One candidate at a time, PBEsol runs in the unnamed code look for a crystal among 9 crystals that contain lanthanum with a volume per atom of 17.19 Å³, within 0.40 Å³.

Each candidate's mean atomic mass is known beforehand and listed below.

<table>
<tr><th>candidate</th><th>structure</th><th>mean atomic mass (u)</th></tr>
<tr><td>LaIn3</td><td>Cu3Au type</td><td>120.8</td></tr>
<tr><td>La2HSeSF</td><td>P-6m2</td><td>68.1</td></tr>
<tr><td>LaCrBiO</td><td>P4/nmm</td><td>104.0</td></tr>
<tr><td>LaAg2BiSe2O2</td><td>P4mm</td><td>94.2</td></tr>
<tr><td>La2Sn2O7</td><td>Fd-3m</td><td>57.0</td></tr>
<tr><td>La3NbO7</td><td>Pnma</td><td>56.5</td></tr>
<tr><td>La2AlSi</td><td>Amm2</td><td>83.2</td></tr>
<tr><td>Sr2LaTaO6</td><td>Pmm2</td><td>59.1</td></tr>
<tr><td>La3Au3As4</td><td>I-43d</td><td>130.7</td></tr>
</table>

Earlier results for crystals that contain lanthanum show that a higher mean atomic mass mostly goes with a larger volume per atom, which guides the choice.

The first candidate, La2Sn2O7, gives 13.90 Å³. The result is too low. Next comes La2AlSi, whose mean atomic mass is higher (83.2 u). It gives 26.33 Å³. Linear estimate: a mean atomic mass of about 63.9 u. Nearest remaining candidate La2HSeSF (68.1 u), result 18.94 Å³. A straight line through the last two results puts the target at a mean atomic mass of about 64.5 u. Of those left, Sr2LaTaO6 comes nearest (59.1 u) and gives 17.07 Å³. This crystal fits the target, so the search stops here.